The task is to find which of 12 crystals of three elements has a minimum direct gap of 3.88 eV, within 0.10 eV. The minimum direct gap is computed with LDA in VASP 6.6.1, one candidate at a time. Keep in mind that the geometries come from an earlier relaxation with HSE06.

The table below gives the known mean atomic mass of each candidate.

```
candidate  structure  mean atomic mass (u)
Pb5Te3Se2       R-3m                 157.7
MgCd2S3         Immm                  57.6
Al2GeSe        I-42d                  51.4
Bi2SO2          Pnnm                  96.4
RhSbS          P2_13                  85.6
Ca2Ge3O8        C2/m                  32.8
SiGeO4          P2_1                  27.5
CaSnO3           R-3                  41.4
SrMg2As2       P-3m1                  57.2
ZrGe2O6        P-31m                  36.9
SrBi2O6        P-31m                  66.8
TaGaO4          P2/c                  52.4
```

Among crystals of three elements, a higher mean atomic mass has mostly gone with a smaller minimum direct gap in earlier results, and this guides which candidate to try next.

First up is SrBi2O6, with a calculated minimum direct gap of 1.66 eV. Too low. We move to a crystal with a lower mean atomic mass, namely SiGeO4 (27.5 u), which gives 3.85 eV. This crystal meets the target of 3.88 eV within the tolerance, so it is the one we were looking for, found after two runs.